### Locating a desired surface energy among films with (11-20) faces

To find a crystal with a surface energy of 0.8 J/m² (tolerance 0.1 J/m²) among 12 films with (11-20) faces, we calculated candidates individually with SevenNet-0 in SevenNet 0.13.0. As a starting point, the following table gives the mean nearest-neighbour distance of each candidate from earlier calculations.

| candidate | crystal structure | film | mean nearest-neighbour distance (Å) |
|---|---|---|---|
| AlGaInAs3(11-20) | P3m1 | 8.2 Å | 2.489 |
| TaN(11-20) | WC type | 10.2 Å | 2.151 |
| YAlO3(11-20) | R-3c | 10.5 Å | 1.951 |
| TiAl2CoNi2(11-20) | P3m1 | 6.2 Å | 2.438 |
| CsGeBr3(11-20) | R3m | 4.0 Å | 2.778 |
| AlInSbP(11-20) | P3m1 | 8.5 Å | 2.523 |
| FeNiPt(11-20) | P3m1 | 6.6 Å | 2.389 |
| MnCoSn(11-20) | P6_3/mmc | 8.6 Å | 2.526 |
| Al2O3(11-20) | R-3c | 9.6 Å | 1.838 |
| GaInP2(11-20) | R-3m | 7.5 Å | 2.467 |
| RbSrCO3F(11-20) | P-6m2 | 7.9 Å | 1.855 |
| HfNbC2(11-20) | R-3m | 4.8 Å | 2.210 |

For films with (11-20) faces, earlier results indicate that the surface energy is mostly lower where the mean nearest-neighbour distance is larger. This served as a guide in the search. Starting with HfNbC2(11-20), we obtain a surface energy of 3.1 J/m². Being too high, the value calls for a larger mean nearest-neighbour distance. For CsGeBr3(11-20), with 2.778 Å, the result is 0.1 J/m². Next, MnCoSn(11-20) was chosen for its smaller mean nearest-neighbour distance of 2.526 Å, since the previous value was too low. It yields 1.0 J/m². With the results in hand and the search rule applied, the wanted crystal is expected to have a mean nearest-neighbour distance between 2.526 Å and 2.778 Å. Among the candidates not yet tried, none lies in that range, and the search therefore ends here. The closest value was found for MnCoSn(11-20), namely 1.0 J/m².